The aim is to find, among 8 crystals that contain magnesium, a crystal with a minimum direct gap of 3.2 eV, allowing 0.1 eV. Calculations with PBEsol in GPAW 26.7.0 are done for one candidate after another. For each candidate, the table below lists the formation energy obtained in earlier calculations.

| candidate | structure | formation energy (eV/atom) |
|---|---|---|
| Mg3CdO4 | Amm2 | -2.194 |
| MgHf2CdO6 | Pmn2_1 | -2.829 |
| Mg3WO6 | R-3 | -2.570 |
| Mg2Zn3PbTe6 | P3m1 | -0.458 |
| MgAg2SiTe4 | I-4 | -0.225 |
| MgSc4ZnO8 | F-43m | -3.170 |
| MgZn3Se4 | Cm | -0.790 |
| MgIn2S4 | spinel | -0.867 |

Earlier results give a useful pointer here: among crystals that contain magnesium, those with a higher formation energy tend, in most cases, to have a smaller minimum direct gap. The search starts with MgZn3Se4, whose minimum direct gap is found to be 1.5 eV. That falls short of the target, which points to a lower formation energy. The next candidate is MgHf2CdO6 (-2.829 eV/atom), and it yields 3.2 eV. At 3.2 eV, MgHf2CdO6 satisfies the target, so the search stops here.